Step by step: matching a target basal-plane lattice thermal conductivity at 300 K among crystals of space group P3m1

Here we search among 10 crystals of space group P3m1 for a basal-plane lattice thermal conductivity at 300 K of 16.77 W/(m K). A result within 0.70 W/(m K) counts as a match. We calculate the candidates one after another with PBEsol in the unnamed code.

For each candidate, the mean atomic mass is already available. The table below lists it.

| candidate | mean atomic mass (u) |
|---|---|
| Al3Ga2InAs6 | 65.4 |
| Zn8SO7 | 41.7 |
| AlIn5As2P4 | 72.9 |
| Ga2InAs2P | 72.5 |
| Zn3CdTe2Se2 | 90.2 |
| AlGa2InAs4 | 72.6 |
| In3SbAsP | 95.4 |
| AlGa2InP4 | 50.6 |
| MgCd3Te2Se2 | 96.8 |
| AlGa2InSb4 | 96.0 |

When we choose among the candidates, a pattern from earlier results helps. In crystals of space group P3m1, those with a higher mean atomic mass mostly have a lower basal-plane lattice thermal conductivity at 300 K. Our first choice is Zn3CdTe2Se2, and the calculation gives 4.69 W/(m K). Too low, so next comes Al3Ga2InAs6 with a lower mean atomic mass of 65.4 u, giving 22.39 W/(m K). If we draw a straight line through the last two results, it reaches the target at a mean atomic mass of roughly 73.3 u. The closest remaining candidate is AlIn5As2P4 (72.9 u), which gives 12.98 W/(m K). A straight line through the last two results puts the target at a mean atomic mass of about 69.9 u. Of the candidates left, Ga2InAs2P comes nearest, with 72.5 u, and it gives 17.09 W/(m K). This falls within the tolerance, so the search is complete after four runs, and this crystal is our answer.